**Controlling the transverse strain of Ti2GeC (P6_3/mmc) with the strain along [0001] under uniaxial stress: a worked exercise**

Problem: at which strain along [0001] under uniaxial stress does the transverse strain of Ti2GeC (P6_3/mmc) reach 0.15 %, within 0.03 %? We answer this with calculations using MACE-MPA-0 in MACE 0.3.16. Only the settings -1.5, -0.75, +0.75 and +1.5 % are available for the calculations.

A first calculation at -1.5 % yields 0.34 %. Physics helps here: a crystal that is stretched in one direction usually shrinks across it. The current value is too high. So we move to +0.75 %. Its result is -0.16 %. A linear estimate from the last two runs gives about -0.65 %. The nearest setting we can use is -0.75 %. There the value is 0.17 %. This lies within the tolerance, so we are done.